The task is to set the biaxial strain in the (001) plane so that the mean nearest-neighbour distance of Al3Ga2 (C2/m) is 2.796 Å, give or take 0.005 Å. We use PBE calculations in the unnamed plane-wave code. The runs are limited to -3.6, -2.4, -1.2 and 0 %.

At 0 %, the first run gives 2.859 Å. The result was too high, so the setting had to change. From physics, stretching a crystal usually moves its atoms apart. This points to -1.2 %, which gave 2.824 Å. Fitting a straight line to the last two runs, we expect the target at about -2.2 %. We run at -2.4 %, as close as we can get. The result is 2.794 Å. This is within the tolerance, and the search is finished.